Which of 14 crystals that contain antimony has an effective hole mass of 1.11 mₑ, within 0.07 mₑ? The effective hole mass is calculated for one candidate at a time with PBEsol in VASP.

The band gap of each candidate is known from earlier calculations and is listed in the following table.

| candidate | structure | band gap (eV) |
|---|---|---|
| Al5GaSb3As3 | Pm | 0.5 |
| NaSbTeSe | P3m1 | 0.3 |
| Sb3AsS3 | R3m | 1.4 |
| Hf2Sb2O7 | Fd-3m | 2.2 |
| Al4In2SbAs3P2 | Cm | 0.8 |
| Hf2TlSbO6 | Amm2 | 2.6 |
| Ca4Sb2O | I4/mmm | 0.8 |
| Al7SbAs2P4 | Cm | 0.6 |
| LiSbS2 | R3m | 0.9 |
| SrBiSbO6 | P312 | 1.7 |
| Al3In2SbAs4 | R3m | 0.3 |
| RuSbS | P2_1/c | 0.9 |
| AuSbTe2O8 | P2 | 0.7 |
| B12SbP | R3m | 2.5 |

For crystals that contain antimony, earlier results indicate that the effective hole mass is mostly larger when the band gap is larger. The search makes use of this. The first candidate is SrBiSbO6, with an effective hole mass of 3.71 mₑ. The result lies above the target. Moving to a smaller band gap, we calculate NaSbTeSe (band gap 0.3 eV) and find 0.08 mₑ. A linear estimate from the last two results places the target near a band gap of 0.7 eV. The closest remaining candidate is AuSbTe2O8 (0.7 eV), which yields 1.08 mₑ. This crystal matches the target of 1.11 mₑ within the tolerance and is the one that was looked for.